We look among 13 crystals of space group R-3m that contain carbon for one with a density of 6.43 g/cm³, within 0.30 g/cm³. The density is calculated with AM05 in SIESTA 5.4.2, one candidate after another.

Before the search begins, the mean atomic mass is known for all candidates. The values are listed below.

| candidate | mean atomic mass (u) |
|---|---|
| In4C3 | 71 |
| ZrC | 52 |
| PbC | 110 |
| Si4C3 | 21 |
| Na6CS | 23 |
| Al4C3 | 21 |
| Nb2CN | 53 |
| Na6TeC | 35 |
| Li4Tl2SeC | 66 |
| Ta4NbC5 | 88 |
| CdCN2 | 38 |
| Zr2BC | 51 |
| K6SeC | 41 |

We know from earlier results that, within crystals of space group R-3m that contain carbon, a higher mean atomic mass usually comes with a higher density, and we let this guide the choice. Starting with Ta4NbC5, we obtain a density of 13.31 g/cm³. To bring the value down, the next candidate is CdCN2, with a lower mean atomic mass, namely 38 u. Its result is 4.78 g/cm³. A linear estimate based on the last two points places the target at a mean atomic mass of roughly 48 u. We therefore calculate Zr2BC, whose mean atomic mass of 51 u is closest, and obtain 6.32 g/cm³. This is close enough to the target of 6.43 g/cm³, so this is the crystal we set out to find.